We want the strain along [001] under uniaxial stress at which SnSiO4 (P2_1) has a transverse strain of 0.45 %, give or take 0.02 %, and find it with PBEsol in VASP 6.6.1. The set of possible runs is fixed: -1.5, -0.75, +0.75 and +1.5 %.

We start at -1.5 %, which gives 0.52 %. The current value is too high. It is known that a crystal that is stretched in one direction usually shrinks across it, so +0.75 % is the sensible next step. The run at +0.75 % gives -0.13 %. Since the results at -1.5 % and +0.75 % bracket the target, we try -0.75 %, which lies between them, and get 0.40 %. The search ends without a match. -1.5 % and -0.75 % are adjacent settings whose results bracket 0.45 %, yet both fall outside the tolerance. -0.75 % comes closest, giving 0.40 %. Interpolating linearly between them puts the target at roughly -1.06 %.